### Locating a target formation energy within a set of crystals that contain tin

We sought which of 10 crystals that contain tin has a formation energy of -2.38 eV/atom, within 0.10 eV/atom, calculating the formation energy one candidate at a time with MACE-MPA-0 in MACE. Earlier calculations provide the volume per atom for every candidate, as summarized below.

| candidate | volume per atom (Å³) |
|---|---|
| Cu4PdSn (C2) | 14.1 |
| Hf3SnPb2O9 (P4/mmm) | 14.3 |
| AuPdSn4Bi4 (C2) | 28.0 |
| BaZr2SnO6 (I-42m) | 14.8 |
| Cu3Au3Sn2 (R-3m) | 17.3 |
| Si3SnO8 (Immm) | 9.2 |
| BaTiSnPbO6 (F-43m) | 13.5 |
| AuSn (P6_3/mmc) | 28.5 |
| AgAuSn8 (C222) | 26.3 |
| Sr2RuSnO6 (P4/mmm) | 13.3 |

For crystals that contain tin, earlier results indicate that the formation energy is mostly higher where the volume per atom is larger. We use this to guide the choice.

Calculated first, AuSn has a formation energy of -0.07 eV/atom. With the result above the target, we turned to Cu3Au3Sn2, whose volume per atom of 17.3 Å³ is smaller, and found 0.02 eV/atom. The value for Cu3Au3Sn2 departs further from the target, against the expected trend, so the volume per atom is evidently not the only factor. As the result is too high, Si3SnO8 was taken next because of its smaller volume per atom, 9.2 Å³, and it gives -2.42 eV/atom. As this value agrees with -2.38 eV/atom within the tolerance, this is the crystal sought, and the search ends here.